At which biaxial strain in the (001) plane does the in-plane stress of LaAlO3 (cubic perovskite) come to 2.6 GPa, within 0.6 GPa? This is answered with PBEsol in VASP 6.6.1. Values can be obtained at -1.5, -0.75, +0.75 and +1.5 %, but not in between.

The first setting is -0.75 %. It gives -3.1 GPa. The next run uses +1.5 % and gives 5.6 GPa. This choice follows from the last result, which was too low, and from the fact that more stretching needs more tensile stress.

By a linear estimate from the last two runs, the target lies at about +0.72 %. The next run is at +0.75 %, the closest setting. It gives 2.9 GPa. The result is close enough to the target. The search took three runs.